# Setting strain along [001] under uniaxial stress to reach a given volume per atom in Al2NiCu (P4/mmm)

Search over strain along [001] under uniaxial stress for Al2NiCu (P4/mmm). Goal: volume per atom = 12.334 Å³ within 0.006 Å³. Runs: PBEsol, VASP 6.6.1. Runs are available only at 0, +1, +2 and +3 %.

Initial setting 0 %, result 12.266 Å³. +1 % was chosen next because stretching a crystal usually gives it more volume and the value so far is too low. It gives 12.288 Å³. Estimate by straight line: +3.1 %. Next run at +3 %: 12.346 Å³. The results at +1 % and +3 % enclose the target, so +2 % is next. Result: 12.316 Å³. Between +2 % and +3 %, which are neighbours among the available settings, the result passes 12.334 Å³, but neither run is within tolerance. Best available: +3 %, 12.346 Å³. Estimated crossing by linear interpolation: about +2.6 %.